For Cr3Si (Pm-3n), I determine with AM05 calculations in VASP the biaxial strain in the (001) plane at which the density comes to 6.83 g/cm³ within 0.01 g/cm³. The settings available to me were 0, +1, +2 and +3 %, and I have no results in between.

I begin at 0 %, where I find 6.93 g/cm³. At this point my result was too high. It is known that stretching a crystal usually lowers its density, so the next setting I chose was +1 %, and it yielded 6.83 g/cm³. This is close enough to 6.83 g/cm³ to meet the tolerance, and I stopped there.